### Screening crystals that contain lithium by transverse speed of sound

Among 13 crystals that contain lithium, we look for one with a transverse speed of sound of 3.5 km/s, to within 0.1 km/s. Candidates are calculated one after another with PBEsol in SIESTA 5.4.2. Before the search, the volume per atom of each candidate is known from previous calculations, as listed below.

```
candidate,structure,volume per atom (Å³)
NaLi2P,Heusler,15.2
LiTaO2,P6_3/mmc,9.4
Li4Mg3Bi,Im-3m,20.1
LiAgO,P4/mmm,11.9
SrLi2GeS4,I-42m,20.5
Li2LaPb,Heusler,22.0
Li3As,P6_3/mmc,16.0
Li3Sb,P6_3/mmc,19.5
LiInSe2,I-42d,26.2
Li3Bi,P6_3/mmc,20.9
Li2InPb,Heusler,20.2
LiAgB2S4,I-4,15.3
LiScSn,half-Heusler,20.5
```

Earlier results hold a useful trend for crystals that contain lithium. Their transverse speeds of sound mostly fall as their volumes per atom rise, so a larger volume per atom points to a lower transverse speed of sound, and this guides the choice.

For the first candidate, Li4Mg3Bi, the result is 2.6 km/s. The value falls short of the target. A crystal with a smaller volume per atom is next, NaLi2P with 15.2 Å³, and it gives 4.1 km/s. A straight line through the last two points reaches the target at a volume per atom near 17.2 Å³. Closest among the rest is Li3As, with 16.0 Å³, giving 3.6 km/s. This crystal is the one sought, and the search ends.